For HfO2 (P4_2/nmc), the question is which biaxial strain in the (001) plane brings the minimum direct gap to 6.21 eV, within 0.02 eV. This is answered by calculations with mBJ in VASP 6.6.1. The crystal structures had been relaxed with PBE before these calculations. Runs are limited to -1, 0, +1 and +2 %, and no intermediate settings are available.

The first run, at 0 %, gives 6.32 eV.
The value exceeds the target. Since one run alone does not indicate the direction, we try +1 % next and obtain 6.22 eV.
This agrees with the target of 6.21 eV within the tolerance, and the search ends after two runs.